Target: a Young's modulus of 24.5 GPa, within 4.0 GPa, from a pool of 9 crystals of 6 elements. Each run covers one candidate, using SevenNet-0 in SevenNet 0.13.0. Known values of the formation energy, taken from earlier calculations, are given for all candidates in the table.

```
candidate             formation energy (eV/atom)
Ag2HgSiTe2SeO (Cm)                       -0.4277
Ba3CaMg2B3O9F3 (R3)                      -3.0107
Ba3Mg2HgB3O9F3 (R3)                      -2.7294
Ag2HgSiTeSe2O (Cm)                       -0.4509
ZrHfTa2Nb2V2C8 (R3m)                     -0.6343
LiCuAgTeS3I (P1)                         -0.3737
Li4MgZnSiGeO8 (Pm)                       -2.2673
CuAg2SeC3S2N3 (Cm)                        0.1782
Ba3Mg2CdB3O9F3 (R3)                      -2.8188
```

Among crystals of 6 elements, a higher formation energy has mostly gone with a lower Young's modulus in earlier results, and the search uses this as a guide. First up is Ag2HgSiTe2SeO: 20.0 GPa. The value lies below the target. Next is Ag2HgSiTeSe2O, whose formation energy of -0.4509 eV/atom is lower, and it gives 23.8 GPa. Here the search ends, since this is the crystal that was looked for.